The band gap is to be calculated with G0W0@PBE in VASP, one crystal at a time, until one of 13 crystals that contain oxygen is found with a value of 1.848 eV, within 0.200 eV. Before these calculations, the crystal structures had been relaxed with r2SCAN. The mean atomic mass of each candidate is already known and is listed below.

```
candidate,mean atomic mass (u)
ZnCdC2O6 (R-3),30
Al3GaO6 (R-3),25
Si2CO6 (C2),18
ScSbO3 (R-3),43
ScAlO3 (R3c),24
HfTiO4 (Pc),48
GaHO2 (Pmn2_1),26
NbO2F (P4/mmm),36
Ba2ZrTiO6 (Fm-3m),51
NaCNO (R3m),16
AlGaCu2O4 (P-3m1),36
K2TaBiO6 (Fm-3m),56
Zn2CdO3 (I-4m2),49
```

The choice of candidates is guided by a trend seen in earlier results for crystals that contain oxygen: where the mean atomic mass is higher, the band gap is mostly smaller.

We start with ScAlO3. Its band gap comes out as 7.236 eV. The result lies above the target, which points to a higher mean atomic mass. The next candidate is Ba2ZrTiO6, with 51 u, and it gives 3.736 eV. Because the last result exceeds the target, K2TaBiO6 is taken next for its higher mean atomic mass of 56 u. Its result is 1.919 eV. That is within the tolerance, so this is the crystal the search was meant to find.